### A target minimum direct gap among crystals of space group C2

We have 13 crystals of space group C2 and want the one whose minimum direct gap is 1.035 eV, give or take 0.100 eV. Using PBEsol in VASP, we compute the minimum direct gap candidate by candidate.

We start from known values. Earlier calculations give the following mean nearest-neighbour distances:

```
candidate,mean nearest-neighbour distance (Å)
MgBe3Ge4P8,2.221
Ga2CdSe2S2,2.361
ScGa2In3N6,2.179
Hf2SiGeO8,1.722
CdHg2Te3,2.744
V2Pb3O8,1.879
In2B3N5,1.614
K2Ag2SiGeO6,1.934
Hf3Ge3N8,1.888
Na3LiAl4O8,1.869
LuSc5Ta2O14,2.020
AlInCdTe2S2,2.445
LaScSi2O7,1.738
```

Among crystals of space group C2, a larger mean nearest-neighbour distance mostly goes with a smaller minimum direct gap, according to earlier results. That helps us pick the next candidate.

The first candidate, Na3LiAl4O8, comes out at 3.806 eV. The value is too high. Going to a larger mean nearest-neighbour distance, the next candidate is AlInCdTe2S2 at 2.445 Å, giving 1.098 eV. This crystal meets the target, and we stop after two runs.